### Ionisation energy across films with (10-10) faces

We look for a crystal among 11 films with (10-10) faces with an ionisation energy of 4.698 eV. A deviation of up to 0.050 eV is accepted. Each candidate is calculated separately with GPAW at the PBE level.

We already have band gaps for all candidates from earlier calculations. They are listed below.

| candidate | crystal structure | film | band gap (eV) |
|---|---|---|---|
| Pb3Te2Se(10-10) | P-3m1 | 7.9 Å | 0.62 |
| CuCl(10-10) | wurtzite | 6.6 Å | 1.16 |
| Si3Sn(10-10) | P-3m1 | 10.5 Å, H-capped | 0.31 |
| GaInBiI(10-10) | P6_3mc | 4.4 Å | 0.50 |
| Cd6Te5Se(10-10) | P31m | 13.9 Å | 1.22 |
| HgSe(10-10) | P3_221 | 4.9 Å | 0.88 |
| InAs(10-10) | wurtzite | 3.8 Å | 1.32 |
| CdS(10-10) | P6_3mc | 7.3 Å | 1.37 |
| ZnS(10-10) | wurtzite | 13.3 Å | 2.18 |
| GaSb(10-10) | wurtzite | 15.2 Å | 0.43 |
| HgTe(10-10) | P3_221 | 15.1 Å | 0.87 |

Earlier results for films with (10-10) faces show a trend. Those with a larger band gap mostly have a higher ionisation energy. We use this to guide the choice. First up is GaSb(10-10), with an ionisation energy of 4.469 eV. The result is below the target. The next candidate should have a larger band gap. We take Pb3Te2Se(10-10), whose band gap is 0.62 eV, and get 4.688 eV. This is the crystal the search was after. It took two runs to find it.